To find which of 15 crystals that contain niobium has a transverse speed of sound of 3.529 km/s within 0.080 km/s, I calculated the candidates one by one with MACE-MPA-0 in MACE. For reference, the candidates and their volume per atom, known from earlier calculations, are:

```
candidate            volume per atom (Å³)
Nb4Al3C6 (P6_3/mmc)                11.439
HfTaNb2C4 (C2/m)                   11.607
ScNbPt2 (Amm2)                     17.584
Hf4TaNb2VN8 (Fmm2)                 11.024
NbCu3S4 (P-43m)                    21.354
ScNb2AlO8 (Cm)                     13.297
Ti3NbSi2Ge2 (Pmmm)                 15.812
NbSbO5 (Cc)                        12.405
TiNbCo4 (F-43m)                    12.664
NbMoN2 (Pmm2)                      10.465
TiNb2Co7Mo3 (R3m)                  13.103
Ta3Nb2P5 (Cm)                      15.483
NbAl5Ni2 (I4/mmm)                  13.841
TaNb4CN4 (P3m1)                    11.055
Ta2NbSi4Ge2 (C2)                   15.041
```

In earlier results for crystals that contain niobium, the ones whose volume per atom is larger mostly have a transverse speed of sound that is lower. This trend, which I apply only within crystals that contain niobium, guided the choice. Starting with NbMoN2, I obtain 4.237 km/s. Since the result exceeds the target, the next candidate has a larger volume per atom. I took TiNb2Co7Mo3 (13.103 Å³) and obtained 2.907 km/s. Drawing a straight line through the two most recent results gives a volume per atom of roughly 11.869 Å³. I therefore calculated HfTaNb2C4 (11.607 Å³), the nearest candidate left, and obtained 4.341 km/s. Linearly, the last two results suggest a volume per atom of roughly 12.454 Å³. The nearest remaining candidate, NbSbO5 (12.405 Å³), gives 3.474 km/s. This crystal is therefore the one I was looking for.